### Search over biaxial strain in the (001) plane for a target density in Cs3TiF7 (P4/mbm)

At which biaxial strain in the (001) plane does the density of Cs3TiF7 (P4/mbm) come to 4.089 g/cm³, within 0.010 g/cm³? Calculations with PBE in Quantum ESPRESSO 7.5 give the answer. Keep in mind that runs exist for -2.4, -1.2, 0, +1.2 and +2.4 % only.

Starting at 0 %, we obtain 4.031 g/cm³. The value so far is too low. Since stretching a crystal usually lowers its density, the next run moves to -1.2 %, which gives 4.087 g/cm³. With this result the target of 4.089 g/cm³ is met, and the search ends.